# MnAlCoSi (F-43m): volume per atom as a function of share of Co replaced by Ni

For MnAlCoSi (F-43m), the share of Co replaced by Ni was sought at which the volume per atom equalled 11.005 Å³ to within 0.006 Å³. The volume per atom was calculated with r2SCAN using the unnamed plane-wave code. No settings other than 0, 25, 50 and 75 % could be used for the runs.

The search began at 50 %, where the result was 10.964 Å³. The value was below the target. To establish the direction of change, a second run was made at 25 %, and it gave 10.928 Å³. A straight line through the last two results reached the target at about 78 %. The nearest available setting was 75 %, which gave 11.007 Å³. This value satisfied the tolerance set for the target, and the search finished after three runs in total.